### Screening crystals of four elements by effective electron mass

Using SIESTA at the LDA level, we looked for a crystal among 10 crystals of four elements whose effective electron mass is 0.31 mₑ, within 0.04 mₑ, one calculation at a time.

Earlier calculations give the band gap of each candidate:

| candidate | band gap (eV) |
|---|---|
| HfSi3Ge2N8 (Cm) | 1.4 |
| Cd4TeSe2S (Cm) | 0.5 |
| ZnCdMo2O8 (P2) | 2.1 |
| Ga2BAs2P (Imm2) | 0.3 |
| YSc2InN4 (I-4m2) | 0.6 |
| HfAg4Se2S2 (P-42_1m) | 1.2 |
| Cs3TaNb2O9 (P4mm) | 1.4 |
| Hf2SiGeO8 (I-4) | 4.4 |
| BaSrHf2O6 (P4/mmm) | 3.5 |
| ZnCdRh4O8 (F-43m) | 0.7 |

Going by earlier results for crystals of four elements, candidates with a larger band gap should mostly have a larger effective electron mass, so the choice is made on that basis.

1. The first candidate is BaSrHf2O6, with an effective electron mass of 0.44 mₑ.
2. The value is too high, so the next candidate, ZnCdMo2O8, has a smaller band gap (2.1 eV). It yields 1.51 mₑ.
3. The rule of thumb fails for ZnCdMo2O8, whose result moved away from the target. Clearly the band gap is not the whole story, and the search continues. To bring the value down toward the target, we pick a crystal with a smaller band gap, namely Ga2BAs2P with 0.3 eV. It yields 0.32 mₑ.

That identifies the crystal sought, and no further candidates are needed.